The question is at which biaxial strain in the (001) plane the volume per atom of Be5Al4Fe2 (C2/m) reaches 11.10 Å³, within 0.03 Å³. Calculations with PET-OMat-S in UPET answer it. Calculations are available only at -1.2, 0, +1.2 and +2.4 %.

At 0 %, the first run gives 11.29 Å³.

At this point the value is too high. The relevant fact is that stretching a crystal usually gives it more volume. This points to -1.2 % as the next setting. The run gives 11.10 Å³.

That meets the target of 11.10 Å³. No further runs are needed.